The task is to find the biaxial strain in the (001) plane at which the density of CsCdF3 (cubic perovskite) reaches 5.477 g/cm³, within 0.010 g/cm³. r2SCAN calculations in VASP provide the answer. The setup permits calculations at -1, 0, +1 and +2 % and at no other settings.

We start at 0 % and obtain 5.555 g/cm³.
The current result is too high, and stretching a crystal usually lowers its density. The search therefore tries +2 % next and obtains 5.410 g/cm³.
From the last two runs, a linear estimate gives about +1.1 %. The closest setting is +1 %, and it gives 5.483 g/cm³.
This lies within the tolerance around the target of 5.477 g/cm³, so the search stops after three runs.

The following table collects all runs from this study in the order they were carried out.

```
strain (%)  density (g/cm³)
0                     5.555
2                     5.410
1                     5.483
```